# Setting the mean nearest-neighbour distance of La2AlFeO6 (I4/m) through the biaxial strain in the (110) plane

Take La2AlFeO6 (I4/m). We change its biaxial strain in the (110) plane until the mean nearest-neighbour distance is 2.0606 Å, within 0.0020 Å. The calculations are MACE-MPA-0, done in MACE. Nothing between the listed points is computed. The available settings are -3, -1.5, 0, +1.5 and +3 %.

Start with 0 %. The value comes out at 2.0428 Å.
The value came out too low. What we know is that stretching a crystal usually moves its atoms apart. So +1.5 % is the sensible next step. It gives 2.0528 Å.
Draw a straight line through the last two runs. It hits the target at about +2.7 %. The nearest setting we can use is +3 %, and it gives 2.0595 Å.
This is close enough to 2.0606 Å. We are done, after three runs.